# Search for the share of Ag replaced by Au that gives MgAgSb (half-Heusler) the wanted lattice parameter a

Here the question is at what share of Ag replaced by Au the lattice parameter a of MgAgSb (half-Heusler) comes to 6.4566 Å within 0.0009 Å, and it is answered by PBEsol calculations run in VASP 6.6.1. At 0, 25, 50, 75 and 100 %, and at no other setting, runs could be performed.

The search begins at 100 %, where the result is 6.4511 Å. At the outermost setting the value already fell short of the target, which leaves settings on one side only. Of these, 75 % is run next, with a result of 6.4562 Å. With 6.4562 Å at 75 %, the target is met after two runs.